Among 15 crystals of space group C2/m, we want one whose volume per atom comes to 16.03 Å³, within 0.30 Å³. Calculations run one candidate at a time with PBEsol in VASP. The mean atomic mass of each candidate is known beforehand and is shown below.

```
candidate,mean atomic mass (u)
Al2InCu3O6,37.95
Ga4SnO8,40.43
Ta6O,157.39
CoNi2Sn2S2,68.27
VW2Si6,65.24
Ag3W5,155.35
Ti3SiSe8,66.95
Ta2Nb4N3,86.17
HfTi2NbO8,41.26
Zn6Se5S,68.27
Ti2W5,144.99
HfTi3O8,37.51
Hf2SiN3,71.18
Ta4Co7Ag,103.68
Li2NbBiO6,41.18
```

For crystals of space group C2/m, earlier calculations suggest that the mean atomic mass and the volume per atom tend to rise together: a higher mean atomic mass mostly means a larger volume per atom. That guides which candidate to try. The first candidate is Hf2SiN3, and its volume per atom comes out as 10.30 Å³. Too low a value calls for a higher mean atomic mass. The candidate Ag3W5, with 155.35 u, is calculated next and gives 16.02 Å³. This crystal meets the requirement, which finishes the search after two runs.